Among 9 crystals that contain gallium, one with a shear modulus of 66.4 GPa, within 3.0 GPa, is sought. Each candidate gets its own PBEsol calculation in Quantum ESPRESSO. The candidates, with formation energy as known from earlier calculations:

```json
[
  {"candidate": "Ga2SbP (P-4m2)", "formation energy (eV/atom)": -0.191},
  {"candidate": "AlGaBiP (Pmm2)", "formation energy (eV/atom)": -0.092},
  {"candidate": "Ga2SbAs (P-4m2)", "formation energy (eV/atom)": -0.187},
  {"candidate": "GaNi (CsCl type)", "formation energy (eV/atom)": -0.407},
  {"candidate": "GaAlN2 (I-42d)", "formation energy (eV/atom)": -1.040},
  {"candidate": "LiGa (Fd-3m)", "formation energy (eV/atom)": -0.341},
  {"candidate": "GaAlN2 (Cm)", "formation energy (eV/atom)": -1.048},
  {"candidate": "Sc3Al3Ga2Pt (P-62m)", "formation energy (eV/atom)": -0.875},
  {"candidate": "GaAs (wurtzite)", "formation energy (eV/atom)": -0.303}
]
```

Among crystals that contain gallium, a higher formation energy has mostly gone with a lower shear modulus in earlier results, so that guides which candidate to try.

The first candidate is Ga2SbP. Its shear modulus comes out as 38.8 GPa. To raise the result, the next crystal has a lower formation energy: GaNi, at -0.407 eV/atom. Its calculation gives 47.6 GPa. A linear estimate from the last two results points to a formation energy near -0.868 eV/atom. The closest remaining candidate is Sc3Al3Ga2Pt, at -0.875 eV/atom, which gives 79.3 GPa. Target 66.4 GPa not reached. The rule behind the search and the results to date point to a formation energy between -0.875 eV/atom and -0.407 eV/atom. No untried candidate lies there. The closest result came from Sc3Al3Ga2Pt, with 79.3 GPa.